The goal is an elastic constant C33 of 158.1 GPa, within 6.0 GPa, among 9 crystals that contain magnesium. The candidates are calculated one by one with SevenNet-l3i5 in SevenNet 0.13.0.

Below is the formation energy of every candidate as obtained in earlier calculations.

```
candidate    structure  formation energy (eV/atom)
MgZnCd2S4         P3m1                       -0.86
Na2Mg2CS          P4mm                       -0.26
Mg3Zn2CdO6        P3m1                       -1.94
MgZn2HgTe4       I-42m                       -0.49
Mg4Ga2O7      P6_3/mmc                       -2.31
Mg3SiO5         P4/nmm                       -2.73
Mg4Hg2TeSe5       P3m1                       -0.85
Mg3Zn2Se2S3        R3m                       -1.13
Mg4TeSeS2         P3m1                       -1.21
```

To pick candidates, we rely on what earlier results for crystals that contain magnesium show: those with a higher formation energy mostly have a lower elastic constant C33.

For MgZnCd2S4, the first candidate, the calculation yields 98.3 GPa.

Because the result is too low, we choose Mg3Zn2CdO6 next, whose formation energy of -1.94 eV/atom is lower. Its value is 161.6 GPa.

This crystal meets the tolerance, and the search closes after two runs.